## Screening films that contain silicon for a target ionisation energy

This search covers 9 films that contain silicon. The aim is an ionisation energy of 5.278 eV, with a tolerance of 0.090 eV, and the ionisation energy is computed with PBEsol in CP2K for one candidate at a time. The crystal structures were relaxed beforehand with r2SCAN, a different method from the one used for these values. We start from the band gap of each candidate, which earlier calculations provide:

```
candidate	crystal structure	film	band gap (eV)
HfSiC2(11-20)	R3m	6.6 Å	0.8
Si2GeSnC2(100)	I-4m2	3.5 Å	0.4
Si3Sn(11-20)	P3m1	6.0 Å, H-capped	2.1
Sr2HfSiO6(110)	Fm-3m	8.2 Å	1.3
ZnSi2SnO6(001)	C2/c	7.7 Å	2.9
SiO2(001)	C2/c	3.4 Å	4.8
SiGe2(001)	C2/c	16.2 Å, H-capped	0.7
Si5Sn(11-20)	P3m1	8.0 Å, H-capped	1.2
Li2SiO3(110)	Cmc2_1	4.7 Å	3.9
```

Among films that contain silicon, a larger band gap has mostly gone together with a higher ionisation energy in earlier results. That trend helps decide which candidate to try next.

1. A first run for SiO2(001) yields 8.427 eV.
2. Since the value is too high, we picked Sr2HfSiO6(110), which has a smaller band gap of 1.3 eV. The result is 5.313 eV.

This crystal is the one we were looking for, so the search stops here.